This section looks for the biaxial strain in the (110) plane that gives SnO2 (rutile) a density of 7.13 g/cm³, within 0.02 g/cm³. All runs use r2SCAN+SOC in the unnamed code. Calculations are available only at -2, -1, 0, +1 and +2 %.

The first run is at +2 %. It gives 6.69 g/cm³. A result that is too low calls for a change of setting. The change is chosen because stretching a crystal usually lowers its density. +1 % is taken next. It yields 6.79 g/cm³. A straight line through the last two runs reaches the target at about -2.4 %. The nearest available setting is -2 %. It gives 7.13 g/cm³. This value is close enough to the target. The search is complete.

All runs are collected in the following table. They appear in the order in which they were carried out.

```
strain (%)  density (g/cm³)
2                      6.69
1                      6.79
-2                     7.13
```